Goal: among 8 crystals that contain gallium, find one whose band gap is 1.21 eV, allowing 0.07 eV either way. We run PBE in CP2K for one candidate at a time. These calculations start from structures that had already been relaxed with LDA.

We already have the mean atomic mass for each candidate, so we list it here:

```
candidate          mean atomic mass (u)
GaSiGe2 (P2)                      60.77
Ga6As5P (P3m1)                    68.66
YGaBiN3 (P3m1)                    68.27
Al2Ga3As2P3 (R3m)                 50.59
Ga2AsP (Pm)                       61.34
Al5GaN6 (P31m)                    24.06
Al4GaInN6 (P3m1)                  31.38
GaInAsN (P3m1)                    68.37
```

Among crystals that contain gallium, a higher mean atomic mass has mostly gone together with a smaller band gap in earlier results, which helps guide the choice here. The first candidate is Al5GaN6, and its band gap comes out as 3.96 eV. That is too high. The next candidate, Ga2AsP, has a higher mean atomic mass (61.34 u) and gives 1.20 eV. This crystal meets the target of 1.21 eV within the tolerance, and the search ends.